The task: find the pressure at which SiGeO4 (P-3m1) has a lattice parameter c of 8.8102 Å, to within 0.0060 Å. Each run is a rigid-ion Morse calculation in LAMMPS. Only the settings 0, 2, 4 and 6 GPa are available for runs.

Start with 2 GPa: the result is 8.8792 Å.

So far the result is too high. We know that pressure usually shortens the lattice parameters, so we move to 4 GPa and get 8.8413 Å.

A linear estimate from the last two runs points to about 5.6 GPa, so we run at 6 GPa, the closest setting, and get 8.8062 Å.

This is within the tolerance, so the search stops here.